Choice of strain along [001] under uniaxial stress to reach a specified mean nearest-neighbour distance for NaLaTi2O6 (I-42m)

For NaLaTi2O6 (I-42m), the strain along [001] under uniaxial stress is sought at which the mean nearest-neighbour distance equals 2.0501 Å within 0.0008 Å. The search uses PBEsol as implemented in VASP. Runs may be carried out at -2.25, -1.5, -0.75 and 0 %, and at no other settings.

The search begins at 0 %, where the value is 2.0548 Å. It is known that stretching a crystal usually moves its atoms apart. With the present value too high, the search therefore moves to -0.75 %, which returns 2.0497 Å. The target is reached to within tolerance, and the search ends. If the runs are interpolated, 2.0501 Å itself would be reached at about -0.691 %.